Among 12 crystals that contain strontium, one was sought whose formation energy came to -3.2614 eV/atom, to within 0.1000 eV/atom. The candidates were calculated one by one with PBEsol, using Quantum ESPRESSO 7.5.

The volume per atom of each candidate was known from earlier calculations and is listed in the following table.

```
candidate	structure	volume per atom (Å³)
SrO	NiAs type	16.534
SrCd2Si2	I4/mmm	21.890
SrCaAsBr	P4/mmm	28.351
SrZrO3	Cmcm	13.709
SrCaTi2O6	I-42m	11.416
BaSrFeCuO6	F-43m	11.549
BaSrTa2O6	Fm-3m	13.274
Sr4CoCuN4	C2/m	17.643
SrCa2S3	P-3m1	23.703
SrHfAl2O6	R32	10.155
K2SrSb2O7	I4/mmm	14.281
BaSrTa2O6	Amm2	13.201
```

For crystals that contain strontium, earlier work had found that the formation energy tended to be higher when the volume per atom was larger. This served as a guide in choosing candidates.

1. A first calculation, for BaSrTa2O6 (Amm2), gave a formation energy of -2.8178 eV/atom.
2. As the value was above the target, SrCaTi2O6 was calculated next, having a smaller volume per atom, 11.416 Å³. It gave -3.2618 eV/atom.

It was thus the crystal that had been looked for, with a result matching the target of -3.2614 eV/atom.